Screening crystals of the Cu3Au type that contain palladium by density of states near the Fermi level

This search looks for a density of states near the Fermi level of 0.717 states/eV per atom, within 0.030 states/eV per atom, among 10 crystals of the Cu3Au type that contain palladium, calculating one candidate at a time with LDA in GPAW.

Earlier calculations provide these mean nearest-neighbour distances for the candidates:

```
candidate  mean nearest-neighbour distance (Å)
LaPd3                                     2.91
TiPd3                                     2.71
LuPd3                                     2.81
AlPd3                                     2.70
Cu3Pd                                     2.56
Pd3Pb                                     2.83
MgPd3                                     2.73
Pd3Ru                                     2.70
MnPd3                                     2.69
ZrPd3                                     2.78
```

The choice draws on earlier results for crystals of the Cu3Au type that contain palladium: there, a larger mean nearest-neighbour distance usually comes with a lower density of states near the Fermi level. For Pd3Ru, the first candidate, the density of states near the Fermi level comes out as 1.490 states/eV per atom. Too high, so the search moves to a larger mean nearest-neighbour distance and takes LaPd3 (2.91 Å), which yields 0.241 states/eV per atom. A straight line through the last two results puts the target at a mean nearest-neighbour distance of about 2.83 Å. Of the remaining candidates, Pd3Pb comes nearest, at 2.83 Å, and gives 0.311 states/eV per atom. The value falls short of the target, which points to a smaller mean nearest-neighbour distance. MgPd3, with 2.73 Å, gives 0.976 states/eV per atom. Linear estimate: a mean nearest-neighbour distance of about 2.77 Å. Nearest remaining candidate: ZrPd3, at 2.78 Å, giving 0.345 states/eV per atom. After five runs, the search stops without a result. The results and the search rule place the wanted mean nearest-neighbour distance between 2.73 Å and 2.78 Å. None of the untried candidates lies in this interval. The nearest value came from MgPd3: 0.976 states/eV per atom.